To find the pressure that gives Au2Bi (P6_3/mmc) a lattice parameter a of 5.0920 Å (within 0.0020 Å), I ran SevenNet with SevenNet-0 at several settings. Keep in mind that the settings are limited to 0, 0.5, 1 and 1.5 GPa.

At 0 GPa, the result was 5.1191 Å.

So far the value is too high. Since pressure usually shortens the lattice parameters, the next setting should be 1 GPa. It gives 5.0962 Å.

Still short of the target, though the direction was right. I tried 1.5 GPa next. The result was 5.0859 Å.

Neither 1 GPa nor 1.5 GPa is within the tolerance, though 5.0920 Å lies between their results. They are neighbours, so nothing is left to try. The nearer one is 1 GPa, at 5.0962 Å. A linear estimate gives about 1.20 GPa.